A screen of crystals of two elements by minimum direct gap

To find a crystal with a minimum direct gap of 5.708 eV within 0.300 eV among 14 crystals of two elements, candidates are calculated one after another with G0W0@PBE in VASP. Structural relaxation preceded these calculations and used r2SCAN.

Each candidate comes with a known mean atomic mass, listed here.

```
candidate     structure  mean atomic mass (u)
PtS            P4_2/mmc                 113.6
RbI           rock salt                 106.2
Cs3Bi             Fm-3m                 151.9
Li2O       antifluorite                  10.0
FeSe2              Pnnm                  71.3
BaO2             I4/mmm                  56.4
Y2O3              P-3m1                  45.2
SrSe          rock salt                  83.3
Si7Ge             I-42m                  33.7
SiO2             rutile                  20.0
Li3Sb          P6_3/mmc                  35.6
AlN            wurtzite                  20.5
MgO           rock salt                  20.2
CuBr          rock salt                  71.7
```

The choice is guided by earlier results for crystals of two elements: in these, a higher mean atomic mass mostly comes with a smaller minimum direct gap.

The first candidate is PtS, with a minimum direct gap of 1.335 eV.

A value that is too low calls for a lower mean atomic mass, so Y2O3, whose mean atomic mass is 45.2 u, is calculated next, giving 5.906 eV.

The search therefore ends here, with this crystal as the one sought.